Which of 16 crystals that contain selenium has a minimum direct gap of 1.38 eV, within 0.06 eV? To answer this, the minimum direct gap is calculated candidate by candidate at the PBE+D3(BJ) level using CP2K. The table below gives the volume per atom of each candidate, taken from previous calculations.

| candidate | structure | volume per atom (Å³) |
|---|---|---|
| Sn2Se3S | P3m1 | 24.94 |
| Na2La2SeO3 | Imm2 | 21.53 |
| MgInSe2I | P2/m | 28.92 |
| CdSe | wurtzite | 29.03 |
| Zn2SeS | R3m | 21.17 |
| ZnCdTeSe | R3m | 28.64 |
| SnSeS | C2/m | 24.27 |
| AgBiTeSe | R3m | 32.74 |
| SrAl2B2Se7 | R32 | 30.99 |
| In2CdSe4 | P-42m | 28.73 |
| ZnSe | P4/nmm | 21.91 |
| Sn2SeS3 | Cm | 23.32 |
| Zn5TeSe2S2 | I-4m2 | 22.53 |
| Cd2SeS | R3m | 27.06 |
| GaIn3TeSe3 | P3m1 | 29.90 |
| Cd2TeSe | R3m | 31.99 |

For crystals that contain selenium, earlier data suggest that the minimum direct gap is mostly smaller where the volume per atom is larger, which is used to direct the search.

For the first candidate, SnSeS, the calculated minimum direct gap is 0.85 eV. With the value too low, a smaller volume per atom is sought, and Zn2SeS (21.17 Å³) is selected. It returns 1.42 eV. As this matches the target within the tolerance, the crystal sought has been found and the search terminates.